### Search over biaxial strain in the (001) plane for the target mean nearest-neighbour distance of ScNbPb2O6 (Amm2)

This memo records a search for the biaxial strain in the (001) plane at which ScNbPb2O6 (Amm2) has a mean nearest-neighbour distance of 2.0322 Å, within 0.0004 Å, using PBEsol in VASP. Runs are available only at the following settings: -2, -1, 0, +1 and +2 %.

The first run, at 0 %, gives 2.0309 Å. Status: too low. Because stretching a crystal usually moves its atoms apart, the search moves to +1 %, which yields 2.0331 Å. The results for the adjacent settings 0 % and +1 % enclose 2.0322 Å, yet each lies outside the tolerance. The closest result belongs to +1 % and amounts to 2.0331 Å. Joining the two results by a straight line gives an estimate of about +0.6 % for the target.